This section looks for a maximum zone-centre phonon frequency without LO shift of 93.45 cm⁻¹ among 10 crystals of the CsCl type, with a tolerance of 4.00 cm⁻¹. Calculations use CHGNet 0.3.0 in the chgnet package and are done one by one. For each candidate, the mean atomic mass is known in advance. The values are:

```
candidate  mean atomic mass (u)
AlRu                       64.0
ScAg                       76.4
RbAu                      141.2
LuAu                      186.0
ZnAg                       86.6
AlNi                       42.8
GdZn                      111.3
HfSb                      150.1
ScRu                       73.0
MgAu                      110.6
```

Earlier results for crystals of the CsCl type show that those with a higher mean atomic mass mostly have a lower maximum zone-centre phonon frequency without LO shift. This guides the choice. The first candidate is MgAu. Its maximum zone-centre phonon frequency without LO shift comes out at 155.71 cm⁻¹. The value is above the target, so we pick a higher mean atomic mass. LuAu has 186.0 u and gives 45.82 cm⁻¹. A linear estimate from the last two results gives a mean atomic mass of about 153.3 u. The closest remaining candidate is HfSb (150.1 u), which gives 63.39 cm⁻¹. To bring the value up, a crystal with a lower mean atomic mass is chosen. This is GdZn (111.3 u), which gives 94.47 cm⁻¹. This meets the target of 93.45 cm⁻¹. The search ends here.